Which of 12 crystals that contain bismuth has a formation energy of −2.4534 eV/atom, within 0.0900 eV/atom? We calculate the formation energy for one candidate at a time. Each run uses SevenNet-l3i5+D3(BJ) in SevenNet 0.13.0. For each candidate, the mean nearest-neighbour distance is already known from previous calculations. The table collects them.

```
candidate,structure,mean nearest-neighbour distance (Å)
ScBiO3,R3m,2.14
Bi4Te2SeS3,Pm,2.85
BiSbTe3,R3m,3.06
GeSn3Bi4O14,R-3m,2.09
MnBi2Te2Se2,R-3m,2.90
Sr4Bi2O,I4/mmm,2.86
ScBiO3,cubic perovskite,2.19
Bi2Se3,R-3m,2.91
BiOF,Fddd,2.32
Bi2PICl2,Pmn2_1,2.76
Li2BiF5,I4/m,1.96
BiSbBr2O2,Imma,2.54
```

The choice is guided by earlier results for crystals that contain bismuth. In those, the mean nearest-neighbour distance and the formation energy mostly increase together. A larger mean nearest-neighbour distance therefore points to a higher formation energy. The first calculation is for BiSbBr2O2. It gives −1.2800 eV/atom. The result is above the target. The next candidate should have a smaller mean nearest-neighbour distance. We take GeSn3Bi4O14, whose mean nearest-neighbour distance is 2.09 Å. It gives −1.5734 eV/atom. Too high. We move to a smaller mean nearest-neighbour distance and choose Li2BiF5 (1.96 Å). The result is −2.7060 eV/atom. The search ends here without a match. Based on the results so far and the rule that guided the search, the wanted crystal should have a mean nearest-neighbour distance between 1.96 Å and 2.09 Å. None of the untried candidates has a mean nearest-neighbour distance in that range. The closest result was that of Li2BiF5, with −2.7060 eV/atom. The search took three runs in total.